Which of these 11 crystals that contain titanium has a shear modulus of 55.8 GPa, within 5.0 GPa? The shear modulus is calculated with PET-MAD-S 1.6 in UPET, one candidate at a time. The volume per atom of every candidate is already known from earlier calculations:

| candidate | volume per atom (Å³) |
|---|---|
| TiSi (Cmmm) | 14.518 |
| ScTi2N3 (Immm) | 10.083 |
| HfTiPC (P3m1) | 13.880 |
| Ti2WSnS8 (C2/m) | 20.494 |
| HfTiV2Zn12 (I4/mmm) | 14.341 |
| TiTlCuN2 (P-4m2) | 16.451 |
| TiVSi3Ge (C2) | 13.598 |
| Ti2Si3C5 (R3m) | 11.431 |
| HfTi2CN2 (C2/c) | 10.559 |
| TiCu4Ir (F-43m) | 12.460 |
| MgZr2Ti (P4/mmm) | 21.678 |

For crystals that contain titanium, earlier results point to a rule: a larger volume per atom usually means a lower shear modulus. That guides the choice of candidates.

First up is MgZr2Ti. Its shear modulus comes out at 25.0 GPa. Too low. We move to a smaller volume per atom and try Ti2WSnS8 (20.494 Å³), which gives 29.5 GPa. From the last two results, a straight line suggests a volume per atom of roughly 13.574 Å³. We try TiVSi3Ge (13.598 Å³), the nearest remaining, and get 119.6 GPa. Since that is too high, we pick TiTlCuN2, whose volume per atom is larger at 16.451 Å³. Its result is 32.0 GPa. A linear estimate from the last two results points to a volume per atom of about 15.676 Å³. The closest remaining candidate is TiSi, at 14.518 Å³, and it gives 56.9 GPa. This crystal is the one we were after, and the search ends.